Picking a crystal by its density of states near the Fermi level from films that contain titanium

We look for a density of states near the Fermi level of 1.77 states/eV per atom, within 0.06 states/eV per atom, among 14 films that contain titanium, calculating one candidate at a time with PBE in CP2K.

Here is the mean nearest-neighbour distance of each candidate, as found in earlier calculations.

```
candidate        crystal structure                     film  mean nearest-neighbour distance (Å)
HfTiSi3Ge(100)                   –   9 Å, Ge at the surface                                2.578
TiGe2(001)                    Fddd                    6.6 Å                                2.663
HfTi2N3(001)                  Immm                    9.2 Å                                2.101
Ti3In(0001)               P6_3/mmc                    7.1 Å                                2.887
ZrTi2(10-10)                P6/mmm                    8.1 Å                                2.743
TiSi(100)                     Cmmm                    5.4 Å                                2.643
TiAl4(001)                       –  10 Å, Al at the surface                                2.716
TiIrSi2(010)                P2_1/m                    8.0 Å                                2.431
Ti2Zn(001)                  I4/mmm                   10.7 Å                                2.743
Ti2CN(110)                  P4/mmm                    6.4 Å                                2.093
Ti2InC(11-20)             P6_3/mmc                    4.7 Å                                2.268
Ti2Ge2BiSb(100)                  –   7 Å, Bi at the surface                                2.720
HfTiCN(110)                 P4/mmm                    4.5 Å                                2.136
HfTiSi2(010)                Pmn2_1                   19.9 Å                                2.518
```

For films that contain titanium, earlier results suggest that the density of states near the Fermi level is mostly higher when the mean nearest-neighbour distance is larger. We let this guide the search.

Candidate one is Ti2CN(110), and its density of states near the Fermi level is 0.31 states/eV per atom. That is too low, so the next crystal should have a larger mean nearest-neighbour distance: ZrTi2(10-10), with 2.743 Å. It gives 1.77 states/eV per atom. This crystal meets the target within the tolerance, and the search ends after two runs.